## Dependence of the minimum optical phonon frequency of TiO2 (P4_2/mnm) on the strain along [001] under uniaxial stress and search for a target value

The aim is to identify the strain along [001] under uniaxial stress for which the minimum optical phonon frequency of TiO2 (P4_2/mnm) equals 106.7 cm⁻¹ to within 1.0 cm⁻¹. This is addressed by calculations with the unnamed code at the r2SCAN level. The settings accessible to the calculations are restricted to -2.4, -1.6, -0.8 and 0 %.

The first calculation, at 0 %, gives 77.3 cm⁻¹. With the first run placed at the extreme setting and its value too low, all remaining candidates lay on one side. Of these, -0.8 % was calculated next and yielded 88.9 cm⁻¹.

The last two runs define a straight line that meets the target near -2.03 %. The closest setting that can be used is -2.4 %, which gives 106.7 cm⁻¹. This is within the tolerance of the target, 106.7 cm⁻¹, and the search was ended after three runs.